Task: find the biaxial strain in the (0001) plane that gave AlGaIn4Sb6 (P3m1) a volume per atom of 32.67 Å³, to within 0.06 Å³. The calculations were done with PET-MAD-S 1.6 in UPET 0.3.1. Calculations were limited to the settings -2.4, -1.6, -0.8 and 0 %.

A first run was made at −1.6 %. It gave 32.29 Å³.

Given a value that was too low, and given that stretching a crystal usually gives it more volume, the search moved to 0 %. The calculation returned 33.03 Å³.

A straight line through the last two runs reached the target at about −0.78 %. The nearest available setting was −0.8 %, which gave 32.65 Å³.

With the result inside the tolerance around the target of 32.67 Å³, the search finished after three runs.